Which of the crystals that contain scandium has the wanted volume per atom

Goal: a volume per atom of 12.0 Å³, within 0.3 Å³, among 13 crystals that contain scandium. The volume per atom comes from PBEsol calculations in GPAW, one candidate at a time. The candidates and their known mean atomic masses are:

| candidate | mean atomic mass (u) |
|---|---|
| ScCdAg2 (Heusler) | 93 |
| ScHfGaAu (F-43m) | 123 |
| LaLu4Sc3S12 (Pm) | 68 |
| ScAg (CsCl type) | 76 |
| Sc2AlInN4 (Imma) | 36 |
| Sc5InN6 (P4/mmm) | 35 |
| ScAl3N4 (Pm-3m) | 23 |
| Sc2GeSnO7 (Cm) | 36 |
| ScHfNi4 (F-43m) | 76 |
| ScInN2 (P4/mmm) | 47 |
| YScIn2N4 (Imma) | 52 |
| ScInSi2O7 (C2/m) | 30 |
| YScAlN3 (Imm2) | 34 |

For crystals that contain scandium, those whose mean atomic mass is higher have mostly had a volume per atom that is larger as well, according to earlier results. That guides which candidate comes next.

Starting with Sc5InN6, the volume per atom is 11.4 Å³. The result is below the target. I turn to a crystal with a higher mean atomic mass, Sc2AlInN4 (36 u), which gives 10.9 Å³. Sc2AlInN4 does not follow the rule of thumb: its result moved away from the target. So mean atomic mass is not the whole story. The search goes on. Since the value is too low, a higher mean atomic mass is needed. ScInN2 has 47 u and gives 11.9 Å³. This is the crystal that was looked for, so the search ends here.